### Biaxial strain in the (001) plane as a route to a target mean nearest-neighbour distance in GaAlAs2 (P-4m2)

To find the biaxial strain in the (001) plane that brings the mean nearest-neighbour distance of GaAlAs2 (P-4m2) to 2.4492 Å within 0.0020 Å, runs with PBEsol in GPAW are made at several settings. Runs could be performed at -2, -1, 0, +1 and +2 % and at no other settings.

Starting at +2 %, the value obtained is 2.4769 Å. The value so far was too high. Since stretching a crystal usually moves its atoms apart, the next run moved to +1 %, which gave 2.4688 Å.

By a linear estimate from the last two runs, the target lies at about -1.4 %. At -1 %, the nearest setting available, the value is 2.4526 Å. Further along, at -2 %, the value becomes 2.4446 Å, the previous step having been too short. The search therefore ends without a match. Its closest result is 2.4526 Å, obtained with -1 %. The target of 2.4492 Å lies between the results for -2 % and -1 %, and a straight line through them would reach it at roughly -1.4 %.